Target: a density of 4.12 g/cm³ within 0.20 g/cm³, among 12 crystals that contain tin. Each candidate is calculated in turn with SevenNet-0 in SevenNet. The candidates, with their known mean atomic mass:

```
candidate   structure  mean atomic mass (u)
Li2CdSn       Heusler                    61
CsTlSnF6         P3m1                    63
Cu3Ag9Sn4          Pm                   102
Mg4SiSnO8        P2/m                    27
ScSn2BiO6        Amm2                    59
Si3Ge2SnN8         Pm                    33
Sr2TiSnO6        I4/m                    44
CuAg2Sn          P3m1                    99
Ba3TaSn2O9     P4/mmm                    65
HfSi2SnS8        Pmmm                    51
Zr2HfSnO8       P-42m                    51
Hf2GeSnO8        Pmmm                    56
```

The choice is guided by earlier results for crystals that contain tin: where the mean atomic mass is higher, the density is mostly higher as well.

The search starts with Cu3Ag9Sn4, whose density comes out as 9.31 g/cm³.

Since the value is too high, the search moves to a lower mean atomic mass: Si3Ge2SnN8 (33 u), giving 4.44 g/cm³.

The last two results, joined by a straight line, reach the target at a mean atomic mass of about 28 u. Of the remaining crystals, Mg4SiSnO8 with 27 u is closest. It gives 4.32 g/cm³.

With the result inside the tolerance of the target, this crystal is the one sought. The search took three runs.